The target is a density of 2.97 g/cm³, within 0.30 g/cm³, among 12 crystals of three elements. Calculations with PBE in the unnamed plane-wave code were done for one candidate at a time.

Below is a table of the candidates with their mean atomic mass, which is already known.

| candidate | mean atomic mass (u) |
|---|---|
| Si2CO6 (C222) | 18.2 |
| AlCo8Mo3 (R3m) | 65.5 |
| Fe3Co2Pt (Cmmm) | 80.1 |
| Al5Cu3Rh2 (Cm) | 53.1 |
| In6SbAs5 (Pm) | 98.8 |
| YScSi (I4/mmm) | 54.0 |
| Si14GeC (P-42m) | 29.9 |
| Cs2BaSi4 (Ima2) | 73.6 |
| Al3BAs4 (P-43m) | 48.9 |
| In4TeS3 (Pm) | 85.4 |
| TaVO4 (Cmc2_1) | 49.3 |
| MgSiGe (R3m) | 41.7 |

Previous results indicate that, for crystals of three elements, those with a higher mean atomic mass tend to have a higher density as well. I used this to select the candidates.

1. The calculation for Fe3Co2Pt, the first candidate, gives 10.65 g/cm³.
2. The value is above the target, so the next candidate has a lower mean atomic mass. This is Si2CO6 (18.2 u), which gives 2.57 g/cm³.
3. A linear estimate based on the last two results suggests a mean atomic mass of about 21.3 u. Of the remaining crystals, Si14GeC (29.9 u) lies nearest to this, and its result is 2.60 g/cm³.
4. The value is below the target, so the next candidate has a higher mean atomic mass. This is MgSiGe (41.7 u), which gives 3.40 g/cm³.

The search therefore ended without a match. On the basis of the results so far and the rule guiding the search, the crystal being sought should have a mean atomic mass between 29.9 u and 41.7 u, yet none of the untried candidates falls within that range. The closest result was that of Si14GeC, at 2.60 g/cm³.